### Pressure needed for a chosen mean nearest-neighbour distance in TiSnPb2O6 (P4/mmm)

At which pressure does the mean nearest-neighbour distance of TiSnPb2O6 (P4/mmm) reach 2.133 Å, within 0.002 Å? Calculations with MACE-MPA-0+D3(BJ) in MACE 0.3.16 are used to find out. Runs can be done only at 0, 4, 8 and 12 GPa, and at no other settings.

We start at 0 GPa, which gives 2.150 Å.

The value so far is too high. Since pressure usually brings the atoms closer together, the next run uses 4 GPa, which gives 2.134 Å.

Close enough to 2.133 Å, so no further runs are needed.